We calculate the formation energy of 13 crystals that contain molybdenum one after the other with rev-vdW-DF2 in VASP, until a value lies within 0.03 eV/atom of -0.64 eV/atom. The mean atomic mass of each candidate, known beforehand, is listed here.

| candidate | structure | mean atomic mass (u) |
|---|---|---|
| W3MoTe2Se6 | Pmm2 | 114.7 |
| Mo4Te3Se5 | Pm | 96.8 |
| MoSe2 | Pa-3 | 84.6 |
| MoSnCl4 | P2/m | 59.4 |
| ReMoTe3S | P3m1 | 116.2 |
| WMoSeS3 | P3m1 | 75.8 |
| W3MoTe8 | Pmm2 | 139.0 |
| W3MoTe4Se4 | Pm | 122.8 |
| VMoTeSe2S | P3m1 | 77.4 |
| TaMoTe4 | Pm | 131.2 |
| NbMo3Te6Se2 | Cm | 108.7 |
| WMoTeSeS2 | P3m1 | 91.7 |
| MoO3 | P2_1/c | 36.0 |

Within crystals that contain molybdenum, earlier results link a higher mean atomic mass to a higher formation energy in most cases. Candidates are chosen with this in mind. The first candidate is WMoSeS3, with a formation energy of -0.89 eV/atom. Since the value is below the target, the next candidate has a higher mean atomic mass: WMoTeSeS2 at 91.7 u, giving -0.66 eV/atom. This is the crystal the search was looking for.